The question for ScGaIn2N4 (Cm) is this: at which pressure does its volume per atom come to 13.639 Å³, within 0.030 Å³? Calculations with PET-OMAD-S in UPET 0.3.1 will tell us. The only settings at which we can run the calculation are 0, 2.5, 5 and 7.5 GPa.

At 0 GPa, the first calculation gives a value of 14.098 Å³. So far the result is too high. Physics tells us that pressure lowers the volume per atom, and following that hint we move to 2.5 GPa, where the value comes out at 13.861 Å³.

If we draw a straight line through the last two results, it meets the target at roughly 4.8 GPa. We therefore run at 5 GPa, the closest setting available, and obtain 13.646 Å³. That falls within the tolerance, so no further runs are needed, and the search is complete after three runs.